Tuning the density of La3YO6 (Pm) by biaxial strain in the (001) plane

Looking for the biaxial strain in the (001) plane that gives La3YO6 (Pm) a density of 6.68 g/cm³ (within 0.01 g/cm³). Using PBEsol in VASP. Settings are limited to -3, -2, -1 and 0 %. Other values cannot be run.

Initial setting 0 %. Got 6.53 g/cm³.

−2 % is next, because stretching a crystal usually lowers its density and the value so far is too low. It gives 6.64 g/cm³.

A line through the last two points hits the target near −2.7 %. Closest option is −3 %. Got 6.68 g/cm³.

Close enough to 6.68 g/cm³. Search done after three runs.